Aim: among 10 crystals that contain oxygen, find one with a longitudinal speed of sound of 6.835 km/s, within 0.100 km/s. Candidates are calculated one by one with rigid-ion Morse in LAMMPS.

Volume per atom of each candidate, from earlier calculations:

```
candidate           volume per atom (Å³)
Ni4SiGeO8 (F-43m)                   9.82
Mg2Zn3O5 (Cm)                      11.84
Ba3SrSn2O8 (Amm2)                  16.05
Sr6SnO8 (Fm-3m)                    17.55
Ba3Sr2CaO6 (P-62m)                 18.24
ZrSiGeSnO8 (Pmmm)                  10.68
Ba3Zr2O7 (I4/mmm)                  16.11
LiAlO2 (P4_12_12)                  10.02
Ti3GeO8 (C2/m)                     10.19
MnSnO3 (R3c)                       11.81
```

Earlier results for crystals that contain oxygen show that a larger volume per atom mostly goes with a lower longitudinal speed of sound. This guides the choice of the next candidate. First candidate: Sr6SnO8, with a longitudinal speed of sound of 5.103 km/s. Since the value is below the target, Ba3SrSn2O8 follows, with its smaller volume per atom of 16.05 Å³. It gives 5.130 km/s. Being below the target, this result points to a crystal with a smaller volume per atom. Mg2Zn3O5, whose volume per atom is 11.84 Å³, gives 6.371 km/s. Straight-line estimate: volume per atom 10.27 Å³. Next: Ti3GeO8, at 10.19 Å³. Result 9.528 km/s. A straight line through the last two results puts the target at a volume per atom of about 11.60 Å³. Nearest among those left: MnSnO3 (11.81 Å³), giving 6.784 km/s. The target was 6.835 km/s, and this crystal meets it. Search stopped after five runs.